Candidate crystals of space group R-3m for a prescribed maximum zone-centre phonon frequency without LO shift

The search covers 15 crystals of space group R-3m. The target is a maximum zone-centre phonon frequency without LO shift of 292.70 cm⁻¹ with a tolerance of 30.00 cm⁻¹, and each candidate is calculated singly with PBE in VASP 6.6.1. The table below lists the mean nearest-neighbour distance for each candidate. These values come from earlier calculations.

| candidate | mean nearest-neighbour distance (Å) |
|---|---|
| SnPbSe2 | 3.054 |
| Li4AgCl5 | 2.606 |
| HfTiGe2 | 2.633 |
| Bi | 3.108 |
| ZrTaGe2 | 2.661 |
| MgCdS2 | 2.662 |
| LiAgF2 | 2.059 |
| ScAgO2 | 2.100 |
| SnPbTe2 | 3.228 |
| InBiN2 | 2.434 |
| LiInF4 | 2.150 |
| MgSiN2 | 1.998 |
| Hf2SiC | 2.414 |
| LiBiO2 | 2.389 |
| SiC | 1.762 |

Earlier work on crystals of space group R-3m links the mean nearest-neighbour distance to the maximum zone-centre phonon frequency without LO shift inversely. Where the mean nearest-neighbour distance is larger, the maximum zone-centre phonon frequency without LO shift mostly falls. This guides the selection.

1. InBiN2 is calculated first. The result is 436.63 cm⁻¹.
2. The value exceeds the target, so the search moves to a larger mean nearest-neighbour distance. The next candidate, MgCdS2, has 2.662 Å. It yields 272.94 cm⁻¹.

This crystal meets the target of 292.70 cm⁻¹ within the tolerance. Two runs were needed in total.